Among 11 crystals that contain nitrogen, we look for one with a density of 3.171 g/cm³, to within 0.090 g/cm³. Each candidate is calculated in turn with HSE06+D3, using VASP.

The table below lists the known mean atomic mass of each candidate.

```
candidate       structure  mean atomic mass (u)
CuAgC4N6             Amm2                 25.29
AgCN                 P6mm                 44.63
HgH14C14N2Cl2O        P-1                 14.64
H2C4SN             P2_1/c                 12.02
AgCN                  R3m                 44.63
H4CN2O             P2_1/c                  7.51
H4C8N                 P-1                  8.78
H2C8SNF3              P-1                 13.41
AgC2N3               Cmcm                 28.99
H4SeCN2           P-42_1m                 15.38
HC4BrN                P-1                 20.42
```

Among crystals that contain nitrogen, a higher mean atomic mass has mostly gone with a higher density in earlier results. We use this to decide which candidate to try.

The first candidate is CuAgC4N6, and its density comes out as 2.793 g/cm³. That is too low, so we turn to a crystal with a higher mean atomic mass: AgC2N3, whose mean atomic mass is 28.99 u. It gives 3.116 g/cm³. With this crystal the target of 3.171 g/cm³ is met, and the search ends after two runs.